Using PBEsol in VASP 6.6.1, we calculate the linear thermal expansion coefficient at 300 K of 10 crystals that contain magnesium one after another until one reaches 4.7 ×10⁻⁶/K within 0.6 ×10⁻⁶/K.

The table below lists the formation energy of each candidate from earlier calculations.

```
candidate,structure,formation energy (eV/atom)
Li2MgAg3,P-3m1,-0.2065
Mg4SiGe,P4/mmm,-0.2167
MgPdBi,half-Heusler,-0.4876
MgCN2,R-3m,-0.6984
YMg,CsCl type,-0.1004
Mg3ZnO4,Pm-3m,-2.4695
MgO,zinc blende,-2.6712
MgCdTe2,R3m,-0.5982
MgZnCu2,Heusler,-0.0917
MgSc,CsCl type,-0.0321
```

We rely on earlier results for crystals that contain magnesium, in which a higher formation energy mostly accompanies a larger linear thermal expansion coefficient at 300 K, to select among the candidates.

We start with MgZnCu2, whose linear thermal expansion coefficient at 300 K comes out at 21.4 ×10⁻⁶/K. The value exceeds the target, and we choose Mg3ZnO4, whose formation energy is lower at -2.4695 eV/atom. It gives 11.3 ×10⁻⁶/K. To bring the value down, we select MgO, whose formation energy of -2.6712 eV/atom is lower, and obtain 5.2 ×10⁻⁶/K. The result identifies this crystal as the one sought.